### Which shear strain between [1-100] and [11-20] gives GaS (P6_3mc) the band gap we want?

Here the task is to tune the shear strain between [1-100] and [11-20] until the band gap of GaS (P6_3mc) is 1.37 eV, within 0.01 eV. The runs are done with PBE+D3(BJ) in GPAW 26.7.0. You can only run the calculation at the following settings: 0, +1.12, +2.25 and +3.38 %.

The first run, at 0 %, gives 1.52 eV. With +2.25 %, the next run gives 1.42 eV. This is the only direction left, because the first run used the last setting at one end of the range and its value was too high. A linear estimate based on the last two runs points to about +3.4 %. We take the nearest available setting, +3.38 %, which gives 1.38 eV. This lies within the tolerance of the target, so no further runs are needed.